**Finding the share of Br replaced by I that gives CsBr (CsCl type) a chosen band gap**

Using PBE in VASP, we vary the share of Br replaced by I for CsBr (CsCl type) until its band gap comes to 3.65 eV, within 0.03 eV. The set of possible settings is limited to 0, 25, 50, 75 and 100 %.

The first run, at 75 %, gives 3.74 eV.

The value is above the target. Since one run gives no direction, we try 25 % next, which gives 3.98 eV.

From the last two runs, a linear estimate places the target at about 94 %. At 100 %, the nearest available setting, we obtain 3.67 eV.

This is within the tolerance, so the search ends here.